This section describes a search among 8 crystals that contain gallium for a c-axis lattice thermal conductivity at 300 K of 48.6 W/(m K), allowing 2.0 W/(m K). Candidates are calculated one at a time with PET-OMat-S in UPET 0.3.1.

Earlier calculations provide the Debye temperature of every candidate. These values are collected in the following table.

```
candidate,structure,elastic Debye temperature (K)
YGaN2,P-4m2,351.36
GaCuHg2Se4,I-4,190.85
GaCuHg2Te4,I-4,169.38
Ga6AsN5,P31m,529.49
GaInP2,P3m1,338.52
GaCuHg2S4,I-4,234.98
GaIn2P3,I-4m2,322.74
Al2GaBN4,I-4,921.79
```

To guide the choice, we rely on earlier results for crystals that contain gallium: in these, a higher Debye temperature is mostly found together with a higher c-axis lattice thermal conductivity at 300 K.

We begin with GaCuHg2Se4, whose c-axis lattice thermal conductivity at 300 K comes out at 1.1 W/(m K). Since the value is too low, we choose Ga6AsN5, which has a higher Debye temperature of 529.49 K. The calculation yields 41.8 W/(m K). We are below the target, so a crystal with a higher Debye temperature comes next. For Al2GaBN4, with 921.79 K, the value is 48.9 W/(m K). This crystal therefore meets the target of 48.6 W/(m K) within the tolerance, and the search ends after three runs.